# Determination of the pressure that sets the density of PbF2 (fluorite)

The aim is to find the pressure at which PbF2 (fluorite) has a density of 8.98 g/cm³, within 0.07 g/cm³. The density is calculated with PET-OMAD-S in UPET. The available settings are restricted to 0, 5, 10, 15 and 20 GPa.

The search starts at 0 GPa, which gives 7.93 g/cm³.

5 GPa is chosen next because the value so far is too low and pressure raises the density. It gives 8.43 g/cm³.

The last two runs define a straight line that meets the target at about 10.5 GPa. At 10 GPa, the nearest setting available, the result is 8.83 g/cm³.

The direction was right, the step too short. A run at 15 GPa gives 9.18 g/cm³.

Neither 10 GPa nor 15 GPa reaches the tolerance, although the target of 8.98 g/cm³ lies between their results and the two settings are neighbours. The search therefore ends without a match. Closest: 10 GPa, with 8.83 g/cm³. By linear interpolation, the target would be reached at about 12.1 GPa.